## Screening crystals of space group Pm for a target Young's modulus

This search covers 11 crystals of space group Pm. The target Young's modulus is 364.5 GPa, with a tolerance of 10.0 GPa. One candidate at a time is calculated with PET-OMat-S, using UPET.

The table below gives the volume per atom for each candidate. These values come from earlier calculations.

| candidate | volume per atom (Å³) |
|---|---|
| Mn3CoB4 | 8.2 |
| B4PN3 | 7.3 |
| ZrHf2NiSi4 | 16.3 |
| MnFe3B4 | 8.1 |
| Pd2PtRuSi4 | 14.8 |
| SiGeSn4N8 | 15.2 |
| V2NiPtSi4 | 13.9 |
| AlNi2Cu3 | 11.9 |
| Ti3Ni4Si | 13.0 |
| Pb8Te3SeS4 | 30.5 |
| Mg3ZnCd4Te5Se3 | 32.1 |

Earlier results for crystals of space group Pm help here. In them, volume per atom and Young's modulus mostly move in opposite directions. The choice of candidate follows from this.

First, V2NiPtSi4 is calculated. Its Young's modulus is 199.4 GPa.

This result is too low. A crystal with a smaller volume per atom is tried next. That is MnFe3B4, with a volume per atom of 8.1 Å³. It gives 369.5 GPa.

This crystal meets the target within the tolerance. No further candidates are needed.